The target is a pressure of 6.8 GPa for Te (fcc), with a tolerance of 0.5 GPa. The setting varied is volume per atom, and each point is calculated with BLYP in VASP. Calculations are available only at 28.178, 30.74, 32.02, 34.582 and 35.863 Å³.

Starting from 34.582 Å³ gives -2.3 GPa. Because a smaller volume means a higher pressure, a value that is too low points to 32.02 Å³ as the next setting. That run gives 0.0 GPa. The last step helped but fell short. The run at 30.74 Å³, further along, gives 1.8 GPa. A straight line through the last two results puts the target near 27.2 Å³. We run the nearest available setting, 28.178 Å³, and get 6.7 GPa. With 6.7 GPa at 28.178 Å³, the target of 6.8 GPa is reached in four runs.